# Finding the biaxial strain in the (001) plane that gives Ga4As3P (Cm) a target volume per atom

Which biaxial strain in the (001) plane brings the volume per atom of Ga4As3P (Cm) to 21.26 Å³ within 0.04 Å³? LDA runs in CP2K 2026.2 decide it. Runs are possible only at -3, -2, -1 and 0 %.

Start at 0 %, giving 21.54 Å³.
Value too high. Because stretching a crystal usually gives it more volume, the search moves to -2 %. Result: 20.99 Å³.
The last two points, joined by a straight line, give about -1.0 %. Closest available is -1 %, giving 21.27 Å³.
Done: -1 % gives 21.27 Å³, close enough to 21.26 Å³, in three runs.